Setting the uniaxial stress of GaInN2 (P3m1) through the strain along [0001] under uniaxial stress

Which strain along [0001] under uniaxial stress brings the uniaxial stress of GaInN2 (P3m1) to 2.47 GPa? We accept anything within 0.30 GPa. To find out, we run PBEsol in VASP. The catch is that runs exist for -1, -0.5, +0.5 and +1 % and for nothing in between.

First try: +0.5 %. That gives 1.30 GPa.
Right now we are too low. From physics, more stretching needs more tensile stress. So the next run should use +1 %. That run gives 2.62 GPa.
That is close enough to the target. The search took two runs.